Our task is to find a crystal. It should have a defect formation energy of 6.778 eV, within 0.300 eV. The candidates are 13 point defects in crystals that contain scandium, and we calculate them one by one with MACE-MPA-0 in MACE.

We already know the outward shift of the neighbours for every candidate from earlier calculations. Here they are.

```
candidate   crystal structure                                                                        defect  mean outward shift of neighbours (Å)
YSc2In2N5                  Cm                                    Sc vacancy (site 2 of 2), cell of 29 atoms                                 0.188
ScZnInO4                  R3m                                                  In vacancy, cell of 27 atoms                                 0.310
ScZr2CN2                 P3m1                                    N vacancy (next to 6 Zr), cell of 23 atoms                                 0.046
ScNbC2                   R-3m                                                  Nb vacancy, cell of 27 atoms                                 0.135
ScAlIn2O6                  R3                                    In vacancy (site 1 of 2), cell of 39 atoms                                 0.165
ScAlBi2O6                  R3                             Sc-on-Bi antisite (site 2 of 2), cell of 30 atoms                                -0.185
CuScO2                   R-3m                                                   O vacancy, cell of 27 atoms                                -0.200
Sc3AlN4                P4/mmm                                    N vacancy (next to 6 Sc), cell of 31 atoms                                 0.080
ScInO3                    R3c                                                   O vacancy, cell of 39 atoms                                -0.014
Sc4AlN5                  C2/m                                    N vacancy (next to 6 Sc), cell of 29 atoms                                 0.096
ScAl                     R-3m  Sc-on-Al antisite, +4.5% biaxial strain in the (111) plane, cell of 32 atoms                                 0.091
ScGa2InSe6              P-3m1                                           Ga-on-Sc antisite, cell of 40 atoms                                 0.108
Sc7AlN8                  Cmmm                                    Sc vacancy (site 1 of 3), cell of 31 atoms                                 0.098
```

We can use earlier results for point defects in crystals that contain scandium. In these, a larger outward shift of the neighbours usually comes with a higher defect formation energy. So the outward shift of the neighbours helps us choose.

The first candidate is the Sc-on-Bi antisite in ScAlBi2O6. Its defect formation energy comes out as -4.901 eV. This result is too low. So we pick a crystal with a larger outward shift of the neighbours. We choose the In vacancy in ScZnInO4, whose outward shift of the neighbours is 0.310 Å. It gives 7.295 eV. The target is lower than this. We move to a crystal with a smaller outward shift of the neighbours. That is the In vacancy in ScAlIn2O6, at 0.165 Å. The result is 6.920 eV. This crystal is the one we wanted. The search ends after three runs.